Calculations with optPBE-vdW in VASP 6.6.1 were used to find at which shear strain between [1-100] and [11-20] the band gap of BN (wurtzite) came to 5.351 eV, within 0.006 eV. The calculations could be set up only at the following settings: 0, +1.12, +2.25 and +3.38 %.

At 0 %, the first result was 5.432 eV. Starting from an extreme setting gave a value that was too high. With every remaining setting on one side, +2.25 % was tried next, and the result was 5.350 eV. Since this lay within the tolerance, the search was complete.